At what pressure does the mean nearest-neighbour distance of CoNi2Cu2 (R3m) come to 2.44 Å, within a tolerance of 0.01 Å? This is settled by calculations at the PET-OMat-S level in UPET. Calculations are, however, available only at 0, 5, 10 and 15 GPa, so the answer must be drawn from these settings alone.

At 0 GPa, the calculation yields 2.48 Å.

10 GPa is the setting taken next. The reasoning is straightforward: the value is at present too high, and pressure usually brings the atoms closer together. At 10 GPa the calculation gives 2.44 Å.

With the target met to within the tolerance, nothing further is required.